This part looks for a crystal among 13 crystals of space group R-3m whose refractive index is 2.265, with a tolerance of 0.050. Candidates are calculated one after the other with PBEsol, using Quantum ESPRESSO.

The following table shows the minimum direct gap of the candidates, which is known from earlier calculations.

```json
[
  {"candidate": "SrCdF4", "minimum direct gap (eV)": 4.47},
  {"candidate": "ZnCN2", "minimum direct gap (eV)": 3.28},
  {"candidate": "BaTiF6", "minimum direct gap (eV)": 4.66},
  {"candidate": "MgGeN2", "minimum direct gap (eV)": 2.82},
  {"candidate": "BaHgO2", "minimum direct gap (eV)": 2.69},
  {"candidate": "B6P", "minimum direct gap (eV)": 2.42},
  {"candidate": "Si5GeN8", "minimum direct gap (eV)": 2.36},
  {"candidate": "Sr2BN2Cl", "minimum direct gap (eV)": 2.94},
  {"candidate": "BaCaF4", "minimum direct gap (eV)": 6.63},
  {"candidate": "B6Sb", "minimum direct gap (eV)": 2.40},
  {"candidate": "LiAlO2", "minimum direct gap (eV)": 6.47},
  {"candidate": "Sr2BrN", "minimum direct gap (eV)": 1.85},
  {"candidate": "B6As", "minimum direct gap (eV)": 2.66}
]
```

Earlier results for crystals of space group R-3m show that those with a larger minimum direct gap mostly have a lower value of the refractive index. This was used to guide the choice of candidates. The first candidate is B6P, and its refractive index comes out as 2.759. Since the result is above the target, a crystal with a larger minimum direct gap is chosen next. This is SrCdF4, whose minimum direct gap is 4.47 eV, and it gives 1.604. A linear estimate points to a minimum direct gap of about 3.30 eV. Among the remaining crystals, ZnCN2 is closest (3.28 eV). For it, 2.239 is found. This matches the target of 2.265 within the tolerance, so the search among the crystals ends here.